Among 9 sheets that contain tellurium, one with an electron affinity of 4.50 eV within 0.02 eV is searched for. Each candidate is calculated in turn with HSEsol using VASP 6.6.1. Structures relaxed beforehand with r2SCAN were used. From previous calculations, the band gap is available for each candidate. These values are given below.

| candidate | band gap (eV) |
|---|---|
| WTe2 | 1.43 |
| Hf2TeSe2S | 0.71 |
| Zr2TeSe2S | 0.66 |
| Zr3HfTe2Se4S2 | 0.65 |
| ScTeCl | 2.94 |
| SnTe2 | 0.24 |
| ZrHfTeSe2S | 0.66 |
| BiSbTe2S | 1.21 |
| ZrHf3Te2Se4S2 | 0.68 |

The choice is guided by a trend seen in earlier results for sheets that contain tellurium: as the band gap rises, the electron affinity mostly falls. Zr2TeSe2S is calculated first, giving 4.91 eV. This is too high, so a crystal with a larger band gap is taken next: WTe2, with 1.43 eV. It gives 3.70 eV. A straight line through the last two points meets the target at a band gap of about 0.92 eV. The nearest remaining crystal is Hf2TeSe2S (0.71 eV), which gives 4.77 eV. Since the value is too high, BiSbTe2S is calculated next for its larger band gap of 1.21 eV. The result is 4.47 eV. No crystal meeting the target of 4.50 eV was found. The results and the search rule place the required band gap in the interval from 0.71 eV to 1.21 eV, and this interval is not reached by any candidate not yet computed. The result closest to it was that of BiSbTe2S, with 4.47 eV.